### Locating the share of Ga replaced by Al that gives GaSb (zinc blende) a chosen volume per atom

This brief seeks the share of Ga replaced by Al that brings the volume per atom of GaSb (zinc blende) to 29.27 Å³ within 0.04 Å³, using r2SCAN in GPAW. Calculations are restricted to 0, 25, 50, 75 and 100 %, with no values in between.

First run: 28.91 Å³ at 25 %.

This lies below the target, and one point gives no direction. A second run at 50 % returns 29.09 Å³.

A linear estimate from the last two runs puts the target near 75 %. The closest setting available, 75 %, gives 29.26 Å³.

The result is close enough to the target, and no further runs are needed.